At which biaxial strain in the (010) plane does the density of AlGa5Sb3N3 (Pm) reach 4.61 g/cm³, within 0.01 g/cm³? This is answered with MACE-MPA-0 calculations in MACE. Runs are available only at -1, 0, +1 and +2 %.

The search begins at 0 %, with a result of 4.76 g/cm³. Current result: too high. Because stretching a crystal usually lowers its density, the search moves to +1 %. Result: 4.69 g/cm³. By a linear estimate the target lies at about +2.1 %. The next run is at the nearest available setting, +2 %: 4.61 g/cm³. The result lies within tolerance. Total: three runs.